### Finding the biaxial strain in the (0001) plane that gives MoTeS (R3m) a chosen volume per atom

We asked at which biaxial strain in the (0001) plane the volume per atom of MoTeS (R3m) reaches 20.75 Å³, to within 0.04 Å³, and answered this with r2SCAN+D3(BJ) calculations in VASP. Only the settings -2.4, -1.6, -0.8 and 0 % are accessible in these calculations.

Starting at -2.4 %, we obtain 20.53 Å³. Our value is too low. We know that stretching a crystal usually gives it more volume, so the next setting to try is -0.8 %, and it yields 21.00 Å³.

The linear estimate based on the last two runs is about -1.65 %. At -1.6 %, the nearest setting available, the result is 20.77 Å³. The result falls within the tolerance, which completes the search after three runs.

The table below lists all runs described above, in the order in which they were carried out.

\begin{tabular}{lr}
\hline
strain (\%) & volume per atom (Å³) \\
\hline
-2.4 & 20.53 \\
-0.8 & 21.00 \\
-1.6 & 20.77 \\
\hline
\end{tabular}